Which of 12 crystals of space group Amm2 that contain germanium had a Debye temperature of 214.70 K, to within 10.00 K, was determined by calculating one candidate at a time with SevenNet-0 in SevenNet 0.13.0. Values of the volume per atom, taken from earlier calculations, were available for all candidates and are listed below.

| candidate | volume per atom (Å³) |
|---|---|
| Sr5CaGeSnO2 | 26.270 |
| La2SiGe | 26.418 |
| MnCu4HgGe2Te8 | 28.915 |
| MgGeSnO5 | 12.323 |
| W2Si3Ge | 14.126 |
| Ti3CoPd2Ge3 | 15.171 |
| MnNi2Pd3Ge3 | 14.302 |
| NbW4MoSi8Ge4 | 14.526 |
| SrCa5GeSnO2 | 22.886 |
| Li8TiGeO8 | 10.141 |
| Li8GePbO8 | 10.725 |
| Sc2SiGe | 18.745 |

Since earlier results for crystals of space group Amm2 that contain germanium had mostly paired a larger volume per atom with a lower Debye temperature, this relation was used to pick the next candidate. Calculation began with NbW4MoSi8Ge4, whose Debye temperature came out at 343.85 K. A result that high called for a larger volume per atom. The next candidate, SrCa5GeSnO2, with a volume per atom of 22.886 Å³, gave 332.57 K. The value lay above the target. MnCu4HgGe2Te8, with a larger volume per atom of 28.915 Å³, was calculated next and gave 150.90 K. A straight line through the last two results put the target at a volume per atom of about 26.798 Å³. Of the remaining candidates, La2SiGe (26.418 Å³) came nearest and gave 211.53 K. This crystal met the tolerance, and the search stopped after four runs.